The question addressed here is what pressure gives LiSn2BiO6 (R3) a band gap of 1.90 eV, within 0.01 eV. It is answered by a sequence of PBE calculations in CP2K 2026.2. All structures used here were previously relaxed with PBEsol. Calculations are available only at the following settings: 0, 2, 4, 6 and 8 GPa.

The first run, at 8 GPa, gives 2.14 eV. At the extreme setting used first, the value was too high. This leaves only the settings on one side to be tried. The run at 4 GPa gives 2.02 eV. From the last two runs, a linear estimate puts the target at about 0.0 GPa. Of the settings available, 0 GPa lies closest, and there the result is 1.90 eV. This is close enough to the target of 1.90 eV to satisfy the tolerance. The search therefore ends, having required three runs.